## Target band gap within crystals of space group C2

The search covers 12 crystals of space group C2. Its aim is a band gap of 0.465 eV, within 0.100 eV. Each step is one calculation with TPSS in VASP 6.6.1. Before these calculations, all structures were relaxed with r2SCAN. Already known for all candidates is the mean atomic mass. It appears in the table.

| candidate | mean atomic mass (u) |
|---|---|
| Si8Ge2SnC | 42 |
| Ge4Se7S | 73 |
| Zr4Se7S | 79 |
| Sn4Se7S | 88 |
| TiSn2O6 | 42 |
| AlGaCdTe2S2 | 75 |
| Si4Se7S | 58 |
| TiSi2O6 | 22 |
| Al2In3Sb5 | 101 |
| Al2Ga3Sb5 | 87 |
| SnSeS | 77 |
| Hf3TaSiGe | 136 |

For crystals of space group C2, the mean atomic mass and the band gap tend to move in opposite directions. A higher mean atomic mass usually means a smaller band gap. The search uses this pattern.

Candidate one is AlGaCdTe2S2. The calculated value is 1.404 eV.

This is above the target. The next candidate should have a higher mean atomic mass. The choice is Al2In3Sb5 (101 u), which gives 0.519 eV.

The crystal matches the target within the tolerance. No further candidates are needed.